Searching crystals that contain niobium for a target longitudinal speed of sound

We have 9 crystals that contain niobium and want one whose longitudinal speed of sound is 6.34 km/s, give or take 0.10 km/s. We calculate the longitudinal speed of sound for one candidate after another with PET-OMAD-S in UPET 0.3.1.

Here is the mean nearest-neighbour distance for each candidate, taken from earlier calculations.

| candidate | structure | mean nearest-neighbour distance (Å) |
|---|---|---|
| TiNb2N3 | P-6m2 | 2.181 |
| Hf2NbCN2 | P3m1 | 2.213 |
| TaNbAs2 | Pm | 2.509 |
| NbW2Mo | Imm2 | 2.733 |
| Nb2VCN2 | I4mm | 2.090 |
| TiNbSiGe | Pmmm | 2.578 |
| Nb3Ag | Fm-3m | 2.820 |
| ZrNb2Mo3N6 | P3m1 | 2.184 |
| Zr2Ti2NbN5 | Immm | 2.169 |

We lean on a trend from earlier results. In crystals that contain niobium, the ones with a larger mean nearest-neighbour distance mostly show a lower longitudinal speed of sound, and that tells us where to look. The first candidate is ZrNb2Mo3N6, which gives 7.90 km/s. The result is above the target, so we go for a larger mean nearest-neighbour distance. With TaNbAs2, at 2.509 Å, we get 4.82 km/s. Since we're below the target, we try Hf2NbCN2, with its smaller mean nearest-neighbour distance of 2.213 Å. It gives 6.30 km/s. This crystal meets 6.34 km/s, and we need to look no further.